Target: a mean nearest-neighbour distance of 2.080 Å for AgNbO3 (Cmcm), within 0.001 Å. Variable: strain along [001] under uniaxial stress. Method: PBEsol in VASP. Runs are available only at -1, -0.5, 0, +0.5 and +1 %.

First run, at +0.5 %: 2.078 Å.

Current result: too low. Because stretching a crystal usually moves its atoms apart, the search moves to +1 %. Result: 2.080 Å. The result lies within tolerance. Total: two runs.